Pressure required for a target density in ZrAl2PbO6 (P4/mmm)

This record addresses the following question: at which pressure does the density of ZrAl2PbO6 (P4/mmm) reach 7.830 g/cm³, within 0.030 g/cm³? The answer is determined by calculations with PBEsol in VASP. Results exist for the settings 0, 4, 8, 12 and 16 GPa only. Intermediate settings were not computed.

At 0 GPa, the initial calculation yields 7.345 g/cm³. As pressure raises the density, and the value obtained so far was too low, the search continued with 4 GPa. The result was 7.481 g/cm³. A linear estimate from the last two results places the target near 14.3 GPa. The closest setting, 16 GPa, gives 7.848 g/cm³. This is within the tolerance, and the search ends here.